Task: find which of 11 sheets that contain iodine has an ionisation energy of 6.72 eV, within 0.04 eV. The ionisation energy is calculated for one candidate at a time with r2SCAN in GPAW. Structure relaxation was done separately, with PBEsol.

From earlier calculations, the candidates have the following values of band gap:

\begin{tabular}{lr}
\hline
candidate & band gap (eV) \\
\hline
CdI2 & 2.97 \\
ZrHfP2ICl & 1.36 \\
NaScI4 & 1.89 \\
MnI2 & 1.89 \\
MgI2 & 4.32 \\
NaInI4 & 1.85 \\
NaGaI4 & 1.28 \\
MnPbI2Cl2 & 2.94 \\
NaAlI4 & 2.17 \\
CaI2 & 4.32 \\
SnI2 & 2.34 \\
\hline
\end{tabular}

Earlier results for sheets that contain iodine indicate that those with a larger band gap mostly have a higher ionisation energy, and the search uses this. First, NaInI4 is calculated. Its ionisation energy is 6.55 eV. To raise the result, NaAlI4 is tried, with a larger band gap of 2.17 eV. It gives 6.14 eV. The result for NaAlI4 moved away from the target, against the rule of thumb, so band gap is not all that counts. The search continues. Next, with a larger band gap: MgI2 (4.32 eV), giving 6.69 eV. This crystal is the one sought, and the search ends.